Finding a crystal with a chosen band gap among films that contain aluminium

The task is to find, among 11 films that contain aluminium, a crystal whose band gap is 0.36 eV within 0.06 eV. The calculations use r2SCAN in VASP. They are done one candidate at a time.

Earlier calculations give the mean nearest-neighbour distance of each candidate. The table lists these values.

| candidate | crystal structure | film | mean nearest-neighbour distance (Å) |
|---|---|---|---|
| AlGa2Sb3(11-20) | P3m1 | 6.6 Å | 2.654 |
| Al2GaN3(11-20) | P-3m1 | 8.7 Å | 1.947 |
| Al4PN3(11-20) | P3m1 | 8.2 Å | 1.901 |
| HfAl(110) | Cmcm | 9.3 Å | 2.718 |
| AlNi(100) | C2/m | 16.0 Å | 2.428 |
| Al2GaSb2As(010) | Imm2 | 6.4 Å | 2.544 |
| Al3Ga2P5(010) | Cm | 5.8 Å | 2.333 |
| ScAl5N6(010) | C2/m | 8.8 Å | 1.946 |
| AlInSbP(11-20) | R3m | 6.4 Å | 2.466 |
| LaScAl2O6(100) | Imm2 | 8.0 Å | 1.944 |
| AlPt(110) | CsCl type | 6.5 Å | 2.601 |

Earlier results on films that contain aluminium help here. Where the mean nearest-neighbour distance is larger, the band gap is mostly smaller. The next candidate is chosen on this basis.

We start with AlPt(110). The result is 0.00 eV.

The last result is too low. So the next candidate has a smaller mean nearest-neighbour distance: AlInSbP(11-20), at 2.466 Å. It gives 0.67 eV.

Drawing a straight line through the last two results gives about 2.528 Å for the mean nearest-neighbour distance. Of those left, Al2GaSb2As(010) (2.544 Å) is nearest: 0.38 eV.

The target is met by Al2GaSb2As(010), at 0.38 eV. This took three runs.